# Finding the biaxial strain in the (001) plane that gives TiSnPb2O6 (Fm-3m) a chosen volume per atom

We look for the biaxial strain in the (001) plane that brings the volume per atom of TiSnPb2O6 (Fm-3m) to 13.14 Å³, allowing a tolerance of 0.02 Å³. The calculations use r2SCAN in VASP. Calculations are available only at 0, +0.75, +1.5 and +2.25 %, so the answer has to be one of these settings.

We begin at 0 % and obtain 12.90 Å³.
With the value too low, the relevant fact is that stretching a crystal usually gives it more volume. Accordingly the next run uses +0.75 %, giving 13.02 Å³.
The linear estimate from the last two runs is about +1.50 %. The nearest setting we can use is +1.5 %, giving 13.14 Å³.
This is within the tolerance, so the search ends here.